My aim in this section is to find the biaxial strain in the (001) plane at which Co2NiRuSi8 (Cmmm) attains a density of 5.281 g/cm³, to within 0.010 g/cm³. The calculations were done with PBEsol, using GPAW. The available data are limited to the settings -2, -1, 0, +1 and +2 %.

A first calculation at 0 % yields 5.251 g/cm³.

The search has so far produced a value that is too low. As stretching a crystal usually lowers its density, the setting to try next is −1 %. Its result is 5.303 g/cm³. Since the results for −1 % and 0 % enclose the target of 5.281 g/cm³ and no setting lies between these two, the search cannot go further, although neither result is within the tolerance. A linear estimate puts the target at about −0.6 %. The best available setting is −1 %, with 5.303 g/cm³.